This search looked for a crystal among 10 crystals that contain tin whose maximum zone-centre phonon frequency without LO shift was 238.2 cm⁻¹ to within 20.0 cm⁻¹. Each candidate was calculated separately with r2SCAN in VASP.

The following values of mean nearest-neighbour distance, one per candidate, came from earlier calculations.

```
candidate  structure  mean nearest-neighbour distance (Å)
Si3Sn5         P-43m                                2.647
Sn3Te2Se       P-3m1                                3.100
NiAu2Sn       P4/mmm                                2.834
GeSn2Pb        P-4m2                                2.751
FeSn          P6/mmm                                2.678
GaSnTe2       P4/mmm                                3.069
Si7Sn           Pmm2                                2.381
Si5SnC6         P31m                                1.904
K2Sn2O3         R-3m                                2.310
ThSn       CsCl type                                3.360
```

For crystals that contain tin, earlier results indicated that maximum zone-centre phonon frequency without LO shift mostly fell as mean nearest-neighbour distance rose, with a larger mean nearest-neighbour distance giving a lower maximum zone-centre phonon frequency without LO shift. Candidates were chosen accordingly.

For the first candidate, Si5SnC6, the calculated maximum zone-centre phonon frequency without LO shift was 875.6 cm⁻¹.

The value was too high. The search moved to a larger mean nearest-neighbour distance with NiAu2Sn (2.834 Å), which gave 154.7 cm⁻¹.

A straight line through the last two results put the target at a mean nearest-neighbour distance of about 2.726 Å. Of the remaining candidates, GeSn2Pb came nearest, with 2.751 Å, and it gave 199.3 cm⁻¹.

The value was too low. The search moved to a smaller mean nearest-neighbour distance with FeSn (2.678 Å), which gave 264.4 cm⁻¹.

The search ended without a match. Based on the results so far and the rule that guided the search, the wanted crystal was expected to have a mean nearest-neighbour distance between 2.678 Å and 2.751 Å, but none of the untried candidates fell in that range. The closest result was that of FeSn, at 264.4 cm⁻¹.